Which of 9 crystals that contain oxygen has a volume per atom of 10.528 Å³, within 0.100 Å³? The volume per atom is calculated for one candidate at a time, with vdW-DF-C09 in SIESTA 5.4.2.

The mean atomic mass of each candidate is already known. It is listed below.

\begin{tabular}{lr}
\hline
candidate & mean atomic mass (u) \\
\hline
AlGaIn2O6 (P-6m2) & 42.23 \\
TiSiPb2O6 (P4/mmm) & 58.63 \\
ZrGeO4 (I-4m2) & 37.98 \\
BaZrAl2O6 (P4/mmm) & 37.85 \\
VMnB2O6 (R-3) & 22.35 \\
Ba2SnO4 (I4/mmm) & 65.34 \\
V2AgHO6 (R3) & 30.68 \\
WSO (Cmmm) & 77.30 \\
Sr2HfSnO6 (P4/mmm) & 56.84 \\
\hline
\end{tabular}

The search was guided by earlier results for crystals that contain oxygen. In these, the volume per atom is mostly larger where the mean atomic mass is higher.

The first candidate is AlGaIn2O6. Its volume per atom is 11.511 Å³.

This lies above the target. A lower mean atomic mass is needed. ZrGeO4 has 37.98 u and gives 12.758 Å³.

For ZrGeO4, the value went the wrong way. So the mean atomic mass alone does not decide the result. The search goes on. Since the value is too high, the search moves to a lower mean atomic mass. VMnB2O6, with 22.35 u, gives 8.913 Å³.

A linear estimate from the last two results gives a mean atomic mass of about 28.92 u. The closest remaining crystal is V2AgHO6, at 30.68 u. Its result is 10.535 Å³.

This crystal is the one sought. The search needed four runs in total.